The aim of this numerical experiment is to find, among 11 crystals of two elements, one whose density is 5.2 g/cm³ within 0.1 g/cm³. The density is calculated with PBE+D4 in the unnamed plane-wave code, one candidate at a time.

Already available for every candidate is the mean atomic mass, listed in the following table.

| candidate | mean atomic mass (u) |
|---|---|
| GaSe (P6_3mc) | 74.3 |
| Sb2Se3 (Pnma) | 96.1 |
| SrCl2 (fluorite) | 52.8 |
| Na2Se (P6_3/mmc) | 41.7 |
| Ag2O (CdI2 type) | 77.2 |
| Na2S (P6_3/mmc) | 26.0 |
| InP (wurtzite) | 72.9 |
| Na2O (P6_3/mmc) | 20.7 |
| SiO2 (P4_2/mnm) | 20.0 |
| As2Se3 (C2/m) | 77.4 |
| Na2Te (P6_3/mmc) | 57.9 |

Since earlier results for crystals of two elements show a higher density mostly accompanying a higher mean atomic mass, this relation serves as a guide in the search.

For Sb2Se3, with which the search opens, the result is 6.0 g/cm³. Because the last result is too high, we move to As2Se3, whose mean atomic mass of 77.4 u is lower. The calculation yields 5.6 g/cm³. By a straight line through the last two results, the target lies near a mean atomic mass of 58.7 u. Na2Te comes closest among the rest (57.9 u) and gives 3.5 g/cm³. The straight line through the last two results hits the target near 73.7 u in mean atomic mass. Of the crystals left, GaSe is nearest, with 74.3 u. It comes out at 5.1 g/cm³. The crystal therefore matches the target within the tolerance and is the one the search was looking for.